How the mean nearest-neighbour distance of LiGaSe2 (P-4m2) depends on share of Se replaced by Te: status of the search

My target is a mean nearest-neighbour distance of 2.511 Å for LiGaSe2 (P-4m2), with a tolerance of 0.010 Å. I vary the share of Se replaced by Te and calculate each setting with PET-OMat-S in UPET. I can only run calculations at the following settings: 0, 25, 75 and 100 %.

I started at 75 %, which gives 2.569 Å. The value is too high so far. With only one point the direction is unknown, so next I calculated at 100 % and got 2.693 Å. The last step went the wrong way. The next run, at 25 % on the opposite side, gives 2.505 Å. That is close enough to the target of 2.511 Å, and the search ends here. The runs, interpolated, give about 29.7 % as the setting for exactly 2.511 Å.